A series of PBE calculations with GPAW was used to identify the biaxial strain in the (0001) plane at which the band gap of K2NaCl3 (P-3m1) comes to 4.948 eV, within 0.007 eV. Calculations are available only at the following settings: -1.5, -0.75, 0, +0.75 and +1.5 %.

The first run, at 0 %, gives 4.994 eV. As the result lies above the target and a single run does not indicate which way to proceed, we tried -0.75 %, which gives 5.039 eV. From a linear estimate based on the last two runs, the target should be reached near +0.77 %. The run at +0.75 %, the nearest available setting, gives 4.949 eV. The tolerance is thus satisfied, and the search terminates after three runs.